Matching a wanted density within crystals that contain thallium

The density of 13 crystals that contain thallium is to be calculated with PBEsol in the unnamed code, one candidate at a time, until one meets 7.52 g/cm³ within 0.10 g/cm³.

The table below gives the known mean atomic mass of each candidate.

| candidate | mean atomic mass (u) |
|---|---|
| TlBiSe2 (R-3m) | 143 |
| Rb2TlRhF6 (Fm-3m) | 59 |
| Nb3Tl (Pm-3n) | 121 |
| GaTl2As3 (I-4m2) | 117 |
| LiScTl2Cl6 (Fm-3m) | 67 |
| TlBr (zinc blende) | 142 |
| TlCl (rock salt) | 120 |
| TlSnI3 (Cmcm) | 141 |
| TlGaTe2 (I4/mcm) | 132 |
| Cs2AlTlH6 (Fm-3m) | 50 |
| AlTlF4 (P4/mmm) | 51 |
| TlI (CsCl type) | 166 |
| TlInTe2 (I4/mcm) | 144 |

The choice of candidates was guided by earlier results for crystals that contain thallium, in which a higher mean atomic mass mostly came with a higher density.

We begin with LiScTl2Cl6, which gives 4.63 g/cm³. Since the result lies below the target, we turn to a crystal with a higher mean atomic mass, namely TlGaTe2 (132 u), which yields 7.45 g/cm³. Its value matches the target of 7.52 g/cm³ within the tolerance, so this crystal is the one the search was looking for.